The question is which biaxial strain in the plane normal to [001] brings the energy above the undeformed crystal of BP (zinc blende) to 19 meV/atom, with a tolerance of 1 meV/atom. It is answered with r2SCAN calculations in the unnamed code. The available settings are limited to -3, -2.5, -2, -1.5, -1 and −0.5 %.

A first run at −0.5 % yields 1 meV/atom. The last result is too low. Given that the energy rises as the crystal is deformed further, the search moves to −1.5 %. This setting yields 7 meV/atom. Since the last step fell short of the target, the next setting is −2.5 %. The result is 19 meV/atom. With this result the target of 19 meV/atom is met within the tolerance, after three runs in total.